## AlGaIn3As5 (Cm): transverse strain as controlled by strain along [010] under uniaxial stress

The aim is to find the strain along [010] under uniaxial stress at which AlGaIn3As5 (Cm) has a transverse strain of 0.15 % (tolerance 0.03 %). Calculations were run with PET-MAD-S 1.6 in UPET. The available settings are limited to -1, -0.5, +0.5 and +1 %.

At +1 %, the starting point, the result is −0.27 %.

The current value is too low, and a crystal that is stretched in one direction usually shrinks across it. The search therefore continued with +0.5 %, which produced −0.13 %.

On a straight-line estimate the target falls at about −0.50 %, so the next run is at the nearest setting, −0.5 %. It gives 0.13 %.

That lies close enough to 0.15 %, and the search stops after three runs.